Selecting among crystals that contain aluminium by their shear modulus

Among 10 crystals that contain aluminium, we look for one with a shear modulus of 33.4 GPa, within 5.0 GPa, calculating the shear modulus with PET-OMAD-S in UPET for one candidate at a time. The mean nearest-neighbour distance of each candidate is known from earlier calculations and is listed below.

```
candidate     structure  mean nearest-neighbour distance (Å)
AlGaIn2Sb3As         Pm                                2.632
Al5GaN6            C2/m                                2.028
LiAl2Ir         Heusler                                2.594
AlGa4P4N            R3m                                2.223
GaAlAs2           I-42d                                2.456
AlGa2Sb2As           Cm                                2.537
RbLaAl2As2           Pm                                2.764
LiAlS2              R3m                                2.229
Ta2Al3C4       P6_3/mmc                                2.051
Y2Sc3Al3InN9       P31m                                2.164
```

We are guided by earlier results for crystals that contain aluminium, in which a larger mean nearest-neighbour distance mostly came with a lower shear modulus. Calculating Al5GaN6 first, we find a shear modulus of 197.3 GPa. This is too high, so we turn to a crystal with a larger mean nearest-neighbour distance: RbLaAl2As2, whose mean nearest-neighbour distance is 2.764 Å. It gives 14.6 GPa. Drawing a straight line through the last two points, we expect the target at a mean nearest-neighbour distance of roughly 2.688 Å. AlGaIn2Sb3As, at 2.632 Å, is the nearest of those remaining and gives 23.0 GPa. From a linear estimate based on the last two results, the target corresponds to a mean nearest-neighbour distance near 2.469 Å. The closest remaining candidate is GaAlAs2 (2.456 Å), which yields 36.8 GPa. That result lies within the tolerance, which makes this crystal the one sought. The search took four runs in total.